Calculations with PBEsol in Quantum ESPRESSO determine the pressure that brings the band gap of KLaO2 (R-3m) to 3.669 eV within 0.010 eV. Calculations can be run at 0, 2.5, 5 and 7.5 GPa and at no other settings.

First run at 0 GPa gives 3.749 eV. The first run used the extreme setting, and its value was too high, so only settings on one side remain. Next is 5 GPa, giving 3.576 eV.

A straight line through the last two results points to about 2.3 GPa. The nearest setting, 2.5 GPa, gives 3.666 eV. That matches 3.669 eV within tolerance, and the search stops here, after three runs.

Each run above, listed in sequence:

| pressure (GPa) | band gap (eV) |
|---|---|
| 0 | 3.749 |
| 5 | 3.576 |
| 2.5 | 3.666 |